We want to know at which biaxial strain in the (0001) plane the minimum direct gap of SnS2 (CdI2 type) reaches 1.33 eV, within 0.03 eV. We answer this with PBE+D3(BJ) calculations in VASP. Runs are available at -1.6, -0.8, 0, +0.8 and +1.6 % and at no other settings.

At 0 %, the starting point, the calculation yields 1.74 eV. That is above the target. To learn which way to go we need a second point, and at +0.8 % the result is 1.53 eV.

From the last two results, a linear estimate places the target at roughly +1.56 %. The run at +1.6 %, the nearest available setting, yields 1.32 eV. This is within the tolerance, so the search is complete.